Which of 9 crystals of space group P4/nmm has an elastic constant C44 of 10.95 GPa, within 1.00 GPa? This is answered by calculating the elastic constant C44 of one candidate at a time, with PBEsol in GPAW.

Previous calculations provide the mean nearest-neighbour distance of each candidate. They are summarised in the table below.

<table>
<tr><th>candidate</th><th>mean nearest-neighbour distance (Å)</th></tr>
<tr><td>KCdBi</td><td>3.205</td></tr>
<tr><td>CaMgSi</td><td>2.856</td></tr>
<tr><td>KMgSb</td><td>3.133</td></tr>
<tr><td>KMgP</td><td>2.875</td></tr>
<tr><td>TaRuN</td><td>2.115</td></tr>
<tr><td>CaAgTeF</td><td>2.622</td></tr>
<tr><td>BaClF</td><td>2.814</td></tr>
<tr><td>KNaSe</td><td>3.074</td></tr>
<tr><td>NaCuS</td><td>2.557</td></tr>
</table>

Among crystals of space group P4/nmm, earlier results suggest that the elastic constant C44 mostly falls as the mean nearest-neighbour distance rises. The search uses this to choose the next candidate. First, NaCuS is calculated. Its elastic constant C44 is 28.23 GPa. The last result is too high, so a crystal with a larger mean nearest-neighbour distance is next: CaAgTeF, whose mean nearest-neighbour distance is 2.622 Å. It gives 29.15 GPa. Against the rule of thumb, the result moved away from the target with CaAgTeF. The mean nearest-neighbour distance does not account for everything, so the search goes on. To bring the result down, the search picks a crystal with a larger mean nearest-neighbour distance: BaClF (2.814 Å). It gives 20.29 GPa. By a linear estimate from the last two results, the target corresponds to a mean nearest-neighbour distance near 3.016 Å. The closest remaining candidate is KNaSe (3.074 Å), which yields 9.96 GPa. This crystal meets the target of 10.95 GPa, which ends the search.